Search over biaxial strain in the (0001) plane for MnBe2 (P6_3/mmc). Goal: mean nearest-neighbour distance = 2.1509 Å within 0.0010 Å. Runs: PBEsol, VASP. Runs are available only at -0.8, 0, +0.8 and +1.6 %.

The first calculation, at -0.8 %, gives 2.1369 Å. Because stretching a crystal usually moves its atoms apart, a value that is too low calls for a step toward 0 %. Run at 0 %: 2.1437 Å. Estimate by straight line: +0.85 %. Next run at +0.8 %: 2.1504 Å. The result is close enough to 2.1509 Å. Search ends.

Run list, in order of execution:

```
strain (%)  mean nearest-neighbour distance (Å)
-0.8                                     2.1369
0                                        2.1437
0.8                                      2.1504
```